Among 11 crystals of space group P4/mmm that contain oxygen, one with a maximum zone-centre phonon frequency without LO shift of 221 cm⁻¹ to within 20 cm⁻¹ was sought. Candidates were calculated one at a time with PBE in CP2K. Each candidate's mean nearest-neighbour distance has been obtained in earlier calculations. The values are summarised in the following table.

| candidate | mean nearest-neighbour distance (Å) |
|---|---|
| TiPbSO2 | 2.26 |
| BaCaO2 | 2.66 |
| CaTiSeO2 | 2.26 |
| TiPbTeO2 | 2.38 |
| Ca2TaBiO6 | 2.23 |
| ZrHfCO | 2.30 |
| BaSrO2 | 2.73 |
| TiPbSeO2 | 2.30 |
| Ba2SrPbO | 2.93 |
| Sr2TiPbO6 | 2.17 |
| CaTiSO2 | 2.22 |

Since, for crystals of space group P4/mmm that contain oxygen, a larger mean nearest-neighbour distance has mostly been found together with a lower maximum zone-centre phonon frequency without LO shift, this trend served as a guide for the choice.

First in line is ZrHfCO, yielding 537 cm⁻¹. Too high. A crystal with a larger mean nearest-neighbour distance is chosen, BaSrO2 (2.73 Å), and gives 293 cm⁻¹. From a straight line through the two most recent results, the target corresponds to a mean nearest-neighbour distance of roughly 2.86 Å. The nearest remaining candidate, Ba2SrPbO (2.93 Å), gives 209 cm⁻¹. The search thus ends with this crystal, which meets the target within the tolerance.